Find the biaxial strain in the (100) plane for which the volume per atom of TiMoN2 (Pmm2) equals 9.846 Å³, within 0.030 Å³. The calculations use PBEsol and run in VASP. The runs can be done at -1, 0, +1 and +2 %. No other settings are possible.

We start at 0 %. The result is 9.610 Å³. We have a value that is too low. It is known that stretching a crystal usually gives it more volume. This points to +2 % as the next setting. That run gives 9.934 Å³.

A linear estimate from the last two runs gives about +1.5 %. The nearest available setting is +1 %. There we get 9.770 Å³. Compare the neighbouring settings +1 % and +2 %. One result lies above 9.846 Å³ and one below. Neither is within the tolerance, so no setting fits. The nearer result belongs to +1 %: 9.770 Å³. A straight line between them meets the target at about +1.5 %.